### Determination of the strain along [100] under uniaxial stress yielding a specified volume per atom for W8SiCN6 (Fmm2)

The question is at which strain along [100] under uniaxial stress the volume per atom of W8SiCN6 (Fmm2) comes to 10.76 Å³, within 0.01 Å³. It was answered by calculations with PET-MAD-S 1.6 using UPET. Results can be obtained at -3, -2, -1 and 0 %, and at no other settings.

The first run, at 0 %, gave 10.85 Å³. The result up to this point was too high. This, together with the fact that stretching a crystal usually gives it more volume, led to -1 % being calculated next, and 10.82 Å³ was obtained. According to a straight line through the two latest results, the target lies at about -3.0 %. At -3 %, the nearest possible setting, 10.76 Å³ was obtained. This meets the target of 10.76 Å³: at -3 %, 10.76 Å³ is obtained. The search required three runs.